**CdS (zinc blende): adjusting pressure to reach a target density**

The aim is to find the pressure at which CdS (zinc blende) has a density of 4.90 g/cm³, to within 0.03 g/cm³. The runs use PBE in VASP. Only the settings 0, 2, 4 and 8 GPa are available, so the search is limited to these values.

At 2 GPa, the first result is 4.75 g/cm³.
Because pressure raises the density and the current value is too low, the next setting to try is 4 GPa. This yields 4.89 g/cm³.
The result matches the target within the tolerance, so we stop here.